For AlAs (zinc blende), I searched for the pressure that gives a band gap of 1.28 eV within 0.01 eV, using calculations with PBEsol in Elk 10.4.9. Only 0, 1.5, 3, 4.5 and 6 GPa could be used as settings in my runs.

I started at 0 GPa and got 1.35 eV. Since I had started at one end of the range and the result was too high, I could only move in one direction. I chose 1.5 GPa next, and it gave 1.32 eV.

Using the last two runs for a linear estimate, I expected the target at roughly 3.5 GPa. At 3 GPa, the closest setting I had, the result was 1.28 eV. Since this lies within the tolerance, I took it as the final result and stopped.